Using GPAW 26.7.0 at the PBEsol level, we looked for a crystal among 11 crystals of three elements whose minimum direct gap is 8.265 eV, within 0.200 eV, one calculation at a time.

Known values of the mean atomic mass for the candidates are as follows.

```
candidate     structure  mean atomic mass (u)
SrSn2O3          P2_1/m                    62
Mg5TeSe4           I4/m                    57
SrHfS3             P4mm                    72
AlGa5N6            P3m1                    38
MgTiF6              R-3                    23
InAlN2           P4/mmm                    42
LiHF2              R-3m                    11
Zn3BeS4            P3m1                    42
La2PbS4           I-42d                    88
HfNiPb     half-Heusler                   148
ZnSO4               I-4                    27
```

Among earlier results for crystals of three elements, those with a higher mean atomic mass mostly have a smaller minimum direct gap, which guides the choice here.

The first candidate is HfNiPb, with a minimum direct gap of 1.175 eV. Too low. A lower mean atomic mass should help, so MgTiF6 (23 u) comes next, giving 4.688 eV. Since the value falls short, we chose LiHF2, with a lower mean atomic mass of 11 u, and obtained 8.320 eV. This crystal matches the target of 8.265 eV, and the search stops.